The question is at which thickness of a film with (100) faces the surface energy of NbP2 (C2/m) reaches 2.452 J/m², within 0.003 J/m². Calculations with PBEsol in PySCF answer it. The calculations cover only the settings 3.9, 7.7, 11.6 and 15.4 Å.

At 7.7 Å, the first run gives 2.420 J/m².

The result is too low, but one run cannot show which way to move. A second run at 11.6 Å gives 2.443 J/m².

The target is not yet reached, though the step went the right way. The next run at 15.4 Å gives 2.450 J/m².

With this, the target is reached. Three runs were needed in total.